Finding a crystal with a given effective hole mass among crystals that contain barium

Among 11 crystals that contain barium, we look for one whose effective hole mass equals 7.25 mₑ to within 0.09 mₑ. The effective hole mass is calculated with r2SCAN in the unnamed plane-wave code, one candidate after another. The table below gives the minimum direct gap of every candidate, taken from earlier calculations.

```
candidate           minimum direct gap (eV)
Ba3In2O6 (I4/mmm)                      1.97
BaSe3 (Cmcm)                           0.45
BaMg2Hg3O6 (C2/m)                      2.49
Ba2H3NO6 (P-62m)                       3.24
Ba2LaSbO6 (R-3)                        4.91
BaLiScTeO6 (F-43m)                     1.83
BaCaHf2O6 (I-42m)                      4.71
BaCdBiF (P4/nmm)                       0.49
Ba2Nb2O7 (C2/m)                        4.82
BaMgTi2O6 (R3m)                        3.02
BaSrTi2O6 (Fm-3m)                      2.21
```

Earlier results for crystals that contain barium show that those with a larger minimum direct gap mostly have a larger effective hole mass, and this guides our choice among the candidates. The search opens with Ba3In2O6, whose calculated effective hole mass is 0.91 mₑ. As the last result is too low, we pick Ba2LaSbO6, whose minimum direct gap of 4.91 eV is larger, and find 7.28 mₑ. Since this is within the tolerance of the target, this crystal is the one we were looking for.